We ask which of 10 crystals of space group R3m has a Debye temperature of 245.9 K, within 10.0 K, and calculate the Debye temperature one candidate at a time with PET-MAD-S 1.6 in UPET.

Previous calculations supply the mean nearest-neighbour distance for each candidate, listed here.

```
candidate    mean nearest-neighbour distance (Å)
Y2PdPtBi2                                  2.884
Al3In2AsP4                                 2.409
MgSnN2                                     2.045
GaTlAsP                                    2.499
GaIn4As2N3                                 2.229
CdGeN2                                     1.924
VWPC                                       2.190
Ge2SnN4                                    1.979
AuSbTe2                                    2.888
GaIn6Sb2As5                                2.630
```

Earlier work on crystals of space group R3m shows the Debye temperature mostly falling as the mean nearest-neighbour distance rises, so candidates with a larger mean nearest-neighbour distance are expected to have a lower Debye temperature.

1. For Al3In2AsP4, the first candidate, we obtain a Debye temperature of 371.6 K.
2. Since the value lies above the target, we choose a larger mean nearest-neighbour distance and calculate GaIn6Sb2As5 (2.630 Å), which gives 224.3 K.
3. From a linear estimate, the target lies at a mean nearest-neighbour distance of about 2.598 Å. Among the candidates left, GaTlAsP is closest with 2.499 Å, giving 242.1 K.

This crystal is the one the search looks for, so it ends here.